Which of 9 crystals that contain phosphorus has an estimated Vickers hardness of 5.3 GPa, within 0.1 GPa? Candidates were calculated one after another with PBEsol+D3(BJ) in SIESTA.

For each candidate, the table below lists the formation energy from earlier calculations.

| candidate | formation energy (eV/atom) |
|---|---|
| AlGaPN (R3m) | -0.59 |
| GaIn3P4 (P-43m) | -0.18 |
| Al2PN (P3m1) | -0.77 |
| In3AsPN (Imm2) | -0.03 |
| AlIn5P6 (P3m1) | -0.18 |
| Al3P2N (P3m1) | -0.60 |
| Ga3AsPN (Imm2) | -0.27 |
| Al3As2P (Imm2) | -0.42 |
| Al5As2P3 (I-4m2) | -0.45 |

In earlier results for crystals that contain phosphorus, those with a higher formation energy were mostly found to have a lower estimated Vickers hardness, and the candidates were selected accordingly.

We began with AlGaPN, whose estimated Vickers hardness comes out as 8.6 GPa. With the value above the target, we turned to GaIn3P4, whose formation energy is higher at -0.18 eV/atom, giving 5.4 GPa. This crystal is therefore the one sought, and the search ended after two runs.